# Screening of crystals of space group P4/mmm that contain oxygen for a specified elastic constant C44

Among 10 crystals of space group P4/mmm that contain oxygen, a crystal with an elastic constant C44 of 29.2 GPa, within 2.0 GPa, was sought by calculating the elastic constant C44 of one candidate after another with PBE in CP2K 2026.2.

The formation energy of each candidate is known from earlier calculations and is listed in the following table.

| candidate | formation energy (eV/atom) |
|---|---|
| HfNbPb2O6 | −2.2743 |
| ZrTiPb2O6 | −2.3568 |
| Ba2TiTaO6 | −3.0610 |
| ZrHfPb2O6 | −2.5276 |
| CaZrSeO2 | −2.5007 |
| SrZrSeO2 | −2.5426 |
| Sr2TiPbO6 | −2.3058 |
| Ba2HfNbO6 | −3.1121 |
| Ba2ZrSnO6 | −2.6874 |
| Rb2Zr2O5 | −2.6789 |

In earlier results for crystals of space group P4/mmm that contain oxygen, the elastic constant C44 mostly falls as the formation energy rises, and this relation guided which candidate came next.

The initial candidate, Rb2Zr2O5, has a calculated elastic constant C44 of 34.3 GPa. Too high a value calls for a higher formation energy, so SrZrSeO2, with −2.5426 eV/atom, follows and gives 32.6 GPa. The value being too high, the search turns to CaZrSeO2, which has a higher formation energy (−2.5007 eV/atom). Its calculated value is 29.1 GPa. This crystal is therefore the one that was sought, and the search ended there.